Which share of B replaced by C gives YRu3B2 (P6/mmm) a lattice parameter c of 2.9807 Å, within 0.0020 Å? Calculations with PBEsol in Quantum ESPRESSO 7.5 will tell us. Here the choice is fixed in advance: a run is possible at 0, 8.33, 16.67 and 25 % and at no other setting.

We start at 8.33 % and get 2.9850 Å. Higher than we want. A single run can't show the direction, so we take 0 % next and get 2.9951 Å. We stepped away from the target there. On the other side, at 25 %, the result is 2.9618 Å. Somewhere between 8.33 % and 25 % the target must be crossed, so we take 16.67 % and get 2.9741 Å. Here the target, 2.9807 Å, is bracketed by 8.33 % and 16.67 %, and there is nothing available in between. Neither result is close enough. 8.33 % comes nearest, at 2.9850 Å. Interpolating linearly, the target would sit at roughly 11.6 %.